# Setting the lattice parameter c of CuBiH4 (Cmmm) by pressure

Target: a lattice parameter c of 3.088 Å for CuBiH4 (Cmmm), within 0.004 Å. Setting: pressure. Method: LDA in SIESTA 5.4.2. Runs can be done only at 0, 1, 2, 3 and 4 GPa, and at no other settings.

The first run, at 3 GPa, gives 3.114 Å. Since the result is above the target and one run cannot show the way, the next run is at 4 GPa. It comes out at 3.118 Å. Wrong direction. The next run goes to the other side, to 2 GPa, and gives 3.108 Å. Still not far enough, although the direction was right. At 0 GPa, the result is 3.042 Å. Drawing a straight line through the last two results puts the target near 1.4 GPa. We run the nearest available setting, 1 GPa, and get 3.085 Å. Close enough to 3.088 Å, so no further runs are needed.